For 11 crystals that contain sulfur, the aim is to find one with a density of 6.5 g/cm³ (tolerance 0.2 g/cm³). The density was obtained one candidate at a time, using r2SCAN+D3(BJ) in the unnamed code. Values of mean atomic mass are known in advance for all candidates and are shown below.

```
candidate    structure  mean atomic mass (u)
V2W2Te3S5           Cm                 84.39
PtWTe2S2         P-6m2                116.37
WMo2S6              Cm                 63.12
HfS2             Fd-3m                 80.87
Bi4Te3S3          P2/m                131.49
ScNbS4             I-4                 44.35
NiS2         CdI2 type                 40.94
Ga4Se3S             Pm                 68.48
TaMoS4           P-6m2                 67.52
P2H2C9S2Cl2        P-1                 18.06
GaHgSeS          P-6m2                 95.34
```

The choice was guided by a trend seen in earlier results for crystals that contain sulfur: a higher mean atomic mass mostly comes with a higher density. Starting with ScNbS4, a value of 2.7 g/cm³ is found. As the result is below the target, PtWTe2S2 was chosen next for its higher mean atomic mass (116.37 u). This gives 8.8 g/cm³. A straight line through the last two results puts the target at a mean atomic mass of about 89.21 u. Of the remaining candidates, V2W2Te3S5 comes nearest (84.39 u), and it gives 6.9 g/cm³. A linear estimate from the last two results places the target near a mean atomic mass of 77.66 u. The closest remaining candidate is HfS2, at 80.87 u, which gives 5.9 g/cm³. The search is concluded without a match. Based on the results so far and the selection rule used, the sought crystal should have a mean atomic mass between 80.87 u and 84.39 u, but none of the untried candidates falls in that range. The closest result, 6.9 g/cm³, was obtained for V2W2Te3S5.